The question for B2PN (P3m1) is which biaxial strain in the (11-20) plane puts its density at 3.07 g/cm³, allowing 0.01 g/cm³ either way. We find out with PBE calculations in VASP. The settings available for the runs were -1, 0, +1 and +2 %, and no others.

We start at -1 %, which gives 3.18 g/cm³. The value so far is too high. Since stretching a crystal usually lowers its density, the next setting should lie on the side that corrects this, so we try 0 %, which gives 3.12 g/cm³.

The straight line through the last two points meets the target at roughly +0.8 %. At +1 %, the closest available setting, the result is 3.07 g/cm³. The result is within the tolerance, so the search is complete after three runs in total.